## Target volume per atom for SiGe (P3m1): search over pressure

At which pressure does the volume per atom of SiGe (P3m1) reach 20.42 Å³, within 0.04 Å³? Calculations with Tersoff in LAMMPS answer this. Calculations can be run at 0, 1, 2, 3 and 4 GPa and at no other settings.

Run 1 at 0 GPa: 21.28 Å³. It is known that pressure lowers the volume per atom. As the value so far is too high, 1 GPa is chosen next and yields 21.04 Å³. Drawing a straight line through the last two runs puts the target at about 3.6 GPa. The run at 4 GPa, nearest to it, gives 20.40 Å³. This is within the tolerance, so the search ends.